One of 14 crystals that contain carbon is to be found whose Young's modulus is 156.13 GPa, to within 20.00 GPa. PBEsol calculations in the unnamed plane-wave code treat one candidate at a time.

Each candidate's formation energy, as found in earlier calculations, is given in the table.

| candidate | structure | formation energy (eV/atom) |
|---|---|---|
| HfTaAlC | P-6m2 | -0.674 |
| Ta2WMoC4 | Amm2 | -0.243 |
| SnC | wurtzite | 0.748 |
| TiTaCN | P3m1 | -1.140 |
| HfTa3C4 | I4/mmm | -0.783 |
| Ti2NbCN2 | I4/mmm | -1.447 |
| Ta3MoC2 | P3m1 | -0.547 |
| CuAg2SeC3S2N3 | Cm | 0.278 |
| HfAlC2 | P-6m2 | 0.021 |
| ThGa2C | R-3m | 0.125 |
| WMo2C3 | P-6m2 | -0.234 |
| Si13C | R3 | 0.049 |
| SiC | P6_3mc | -0.274 |
| TaNbC2 | P-3m1 | -0.275 |

Since earlier results for crystals that contain carbon mostly pair a higher formation energy with a lower Young's modulus, the search is guided by the formation energy.

First candidate: HfTa3C4, with 543.09 GPa. Since the value is too high, the next candidate has a higher formation energy: ThGa2C, with 0.125 eV/atom. Result: 104.03 GPa. By a straight line through the last two points, the target lies near a formation energy of 0.017 eV/atom. HfAlC2, with 0.021 eV/atom, comes closest and gives 167.08 GPa. With this result the target 156.13 GPa is met, and this crystal is the answer.